The aim is to find the biaxial strain in the (0001) plane at which GaAlN2 (P3m1) has a strain normal to the plane of -1.0 %, to within 0.1 %. The runs use PBE in the unnamed plane-wave code. We can only run the calculations at -2, -1, +1 and +2 %.

First setting: +1 %. Result: -0.5 %. The current value is too high. From physics, a crystal that is stretched in a plane usually gets thinner across it. That points us to +2 %, and the run gives -1.0 %. The result matches the target within the tolerance, so we stop here.